Calculations with PBEsol in GPAW were made for one candidate after another, to find among 13 crystals that contain lead one with an effective hole mass of 1.545 mₑ within 0.060 mₑ. Before the search, the band gap of each candidate was known from earlier calculations. The values were these.

```
candidate           band gap (eV)
Cs4Pb4Br11Cl (Pm)            2.75
V2PbO6 (Pnma)                1.96
PbTe (P6_3/mmc)              0.98
Cs4Pb4BrCl11 (Pm)            3.06
CaHfSnPbO6 (Pmm2)            3.30
TaPb2BiO6 (Fm-3m)            0.39
ZrTiPb2O6 (I4/m)             2.04
TiSnPb2O6 (Pmm2)             2.13
Rb2SnPbI6 (P4/mmm)           0.52
Cs2SnPbIBr5 (Pmmm)           0.61
CsRbSnPbCl6 (P2/m)           1.37
MgPb5Te3Se3 (P3m1)           0.62
YVPb2O6 (Amm2)               2.28
```

In earlier results for crystals that contain lead, those with a larger band gap had mostly shown a larger effective hole mass. The candidates were selected on this basis.

Calculation began with Rb2SnPbI6, whose effective hole mass came out at 0.054 mₑ.

The result fell short of the target, and Cs4Pb4Br11Cl, whose band gap was 2.75 eV, was chosen for its larger band gap. It gave 1.562 mₑ.

This crystal was the one sought, and no further candidates were examined.